Picking a crystal from crystals of two elements by its minimum direct gap

This page records a search among 10 crystals of two elements for a minimum direct gap of 1.1 eV (tolerance 0.2 eV). Calculations were done one by one with PBE+D3(BJ) in GPAW 26.7.0. I used structures that had already been relaxed with r2SCAN. I had the mean atomic mass for every candidate beforehand. Here it is:

\begin{tabular}{lr}
\hline
candidate & mean atomic mass (u) \\
\hline
ZnS (P3m1) & 48.7 \\
Sr3P4 (Fdd2) & 55.3 \\
Bi2O3 (P-3m1) & 93.2 \\
MgSe (zinc blende) & 51.6 \\
Bi2O3 (P-4b2) & 93.2 \\
In2O3 (R-3c) & 55.5 \\
BeF2 (P6\_222) & 15.7 \\
Bi2O3 (P2\_1/c) & 93.2 \\
KCl (rock salt) & 37.3 \\
Bi2O3 (P-42\_1c) & 93.2 \\
\hline
\end{tabular}

For crystals of two elements, earlier results point to a pattern: a higher mean atomic mass usually comes with a smaller minimum direct gap. That is what I went by here.

For Bi2O3 (P-4b2), the first one I calculated, the minimum direct gap is 0.5 eV. To bring the value up I chose Sr3P4, with a lower mean atomic mass (55.3 u). It gives 1.1 eV. This crystal is the match, and the search is finished after two runs.